I looked for the biaxial strain in its plane at which BiIO (single layer) has a minimum direct gap of 1.58 eV, allowing 0.01 eV either way, using LDA in GPAW 26.7.0. Before these calculations, the structures were relaxed with r2SCAN. Please keep in mind that the runs are restricted to 0, +0.75, +1.5 and +2.25 %.

The starting point was +2.25 %, where the result was 1.50 eV. +1.5 % was tried next, because the first run, made at the end of the range of settings, gave a value that was too low and left candidates on one side only. It gave 1.58 eV. With this result the target is met within the tolerance, after two runs.